## Tuning the density of HfSn3Se5S3 (Pm) by biaxial strain in the (001) plane

The density of HfSn3Se5S3 (Pm) should reach 5.856 g/cm³ within 0.005 g/cm³. The biaxial strain in the (001) plane is varied to find the point. Method: SevenNet-0+D3(BJ), program: SevenNet 0.13.0. Calculations can be done for -2.25, -1.5, -0.75 and 0 % and for no other settings.

At -0.75 %, the first calculation gives 5.889 g/cm³.

The result is too high. From physics, stretching a crystal usually lowers its density. That points to 0 % as the next setting. 0 % gives 5.857 g/cm³.

This is close enough. The search is complete after two runs.